The question is which of the 12 crystals that contain lanthanum reaches a band gap of 1.080 eV within 0.200 eV. Each candidate gets its own calculation with r2SCAN in VASP.

Earlier calculations provide the mean nearest-neighbour distance of every candidate. The table shows them.

| candidate | mean nearest-neighbour distance (Å) |
|---|---|
| LaAlAu (P6_3/mmc) | 2.8726 |
| KLaZrSnO6 (I-4) | 2.1762 |
| LaBi (rock salt) | 3.3313 |
| LaGaO3 (cubic perovskite) | 2.1021 |
| La2TiAlSe6 (Fm-3m) | 2.6544 |
| La2NiHgO6 (R-3) | 2.0318 |
| LaScO3 (cubic perovskite) | 2.1953 |
| LiLaTa2O7 (I-4m2) | 2.0169 |
| La2MgTlAg4 (P4/mmm) | 3.1123 |
| La2ScRuO6 (I4/m) | 2.1223 |
| La3AlO6 (Cm) | 2.0869 |
| KLaMgTeO6 (F-43m) | 2.0986 |

Earlier results on crystals that contain lanthanum give a trend. Where the mean nearest-neighbour distance is larger, the band gap is mostly smaller. The choice of candidate follows it. The search starts with La2ScRuO6. The result is 0.000 eV. This is below the target. A candidate with a smaller mean nearest-neighbour distance is needed, and La2NiHgO6 (2.0318 Å) is chosen. It gives 1.095 eV. This is the crystal that was sought. The search ends.